Goal: find the strain along [010] under uniaxial stress at which Ta2NbCN2 (Pm) has a volume per atom of 11.87 Å³ within 0.01 Å³, using r2SCAN calculations in VASP. Sampling is restricted to 0, +0.75, +1.5 and +2.25 %, with nothing in between.

A first calculation at 0 % returns 11.70 Å³.

The value so far is too low. Since stretching a crystal usually gives it more volume, the next run moves to +0.75 %, which gives 11.76 Å³.

By a linear estimate, the target lies at about +2.12 %. Running at the nearest setting, +2.25 %, yields 11.87 Å³.

The target of 11.87 Å³ is met within the tolerance, and the search is complete after three runs.

Each run named in the text is listed here, earliest first.

\begin{tabular}{lr}
\hline
strain (\%) & volume per atom (Å³) \\
\hline
0 & 11.70 \\
0.75 & 11.76 \\
2.25 & 11.87 \\
\hline
\end{tabular}